The aim is to find the thickness of a film with (110) faces for which Li2S (antifluorite) has an ionisation energy of 5.438 eV, with a tolerance of 0.010 eV. Each run is a calculation with r2SCAN in the unnamed plane-wave code. Calculations are available only at the following settings: 4, 6.1, 8.1 and 10.1 Å.

The search begins with a run at 8.1 Å. The result is 5.606 eV. This value is too high. With only one run we cannot tell in which direction to move, so we try 4 Å next and get 5.436 eV. That is close enough to the target of 5.438 eV, and the search ends after two runs.